At which biaxial strain in the (001) plane does the volume per atom of HfTiW2Mo2 (Imm2) come to 18.069 Å³, within 0.020 Å³? This was determined from SevenNet-l3i5 calculations performed in SevenNet. Runs are available at -2, -1, 0, +1 and +2 % and at no other settings.

An initial calculation at 0 % returned 17.862 Å³.

The value obtained so far was too low. Since stretching a crystal usually gives it more volume, the next run used +2 %, which gave 18.071 Å³. The result is within the tolerance, and no further runs were needed. In total the search took two runs.